**Ti2BrN (P-6m2): biaxial strain in the (0001) plane required for a target strain normal to the plane**

For Ti2BrN (P-6m2), the biaxial strain in the (0001) plane giving a strain normal to the plane of 0.8 % within 0.1 % is located with PBE calculations in Quantum ESPRESSO. Computations were restricted to -2, -1, +1 and +2 %.

A first run at +2 % gives -0.6 %.

As a crystal that is stretched in a plane usually gets thinner across it and the result so far is too low, the search moves to +1 %, giving -0.4 %.

Since the last step fell short, the run at -1 %, further in the same direction, follows and gives 0.4 %.

A linear estimate from the last two runs puts the target at about -2.0 %. The nearest setting available is -2 %, which gives 0.8 %.

This meets the target within tolerance, which ends the search.